Using UPET 0.3.1 at the PET-OMat-S level, we looked for a crystal among 11 crystals of space group C2/m whose transverse speed of sound is 3.78 km/s, within 0.20 km/s, one calculation at a time. The table gives the volume per atom of each candidate, taken from earlier calculations.

| candidate | volume per atom (Å³) |
|---|---|
| Y6ScInN8 | 14.111 |
| TiNbAl6 | 15.947 |
| NiCu4 | 11.530 |
| RuOs3P8 | 14.909 |
| Au2As3 | 23.112 |
| Ti6CN5 | 9.717 |
| Li3Co2NiO6 | 8.362 |
| Ti2W5 | 16.172 |
| HgPdPtTe3 | 25.531 |
| LiCrS2 | 15.852 |
| Ti5C2N3 | 9.841 |

Earlier results for crystals of space group C2/m suggest that the transverse speed of sound is mostly lower where the volume per atom is larger, and the search uses this as a guide. The search starts with LiCrS2, giving 3.40 km/s. Below the target, hence a smaller volume per atom: Y6ScInN8, with 14.111 Å³, gives 4.23 km/s. Linearly, the target should lie at a volume per atom of about 15.055 Å³. The nearest remaining crystal is RuOs3P8 (14.909 Å³), which gives 3.90 km/s. So this is the one, and the search is complete after three runs.